Which of 9 crystals of two elements has a maximum zone-centre phonon frequency without LO shift of 543 cm⁻¹, within 10 cm⁻¹? The maximum zone-centre phonon frequency without LO shift is calculated with PET-OMAD-S in UPET 0.3.1, one candidate at a time. Each candidate's mean nearest-neighbour distance, known from earlier calculations, is given in the following table.

| candidate | structure | mean nearest-neighbour distance (Å) |
|---|---|---|
| ZrNi | Cmcm | 2.617 |
| TiMo4 | Fmmm | 2.689 |
| SiGe | wurtzite | 2.393 |
| TlF | rock salt | 2.760 |
| HfSi | Cmmm | 2.695 |
| GeSn | Fmmm | 2.681 |
| LiIn2 | CdI2 type | 2.963 |
| Y2O3 | P-3m1 | 2.257 |
| TaO | Pm-3m | 2.094 |

For crystals of two elements, earlier results indicate that the maximum zone-centre phonon frequency without LO shift is mostly lower where the mean nearest-neighbour distance is larger, which informs the choice of candidate.

First, GeSn is calculated, giving 203 cm⁻¹. Too low. Next comes TaO, whose mean nearest-neighbour distance is smaller at 2.094 Å, and it gives 546 cm⁻¹. This is within the tolerance of the target, so this crystal is the one sought.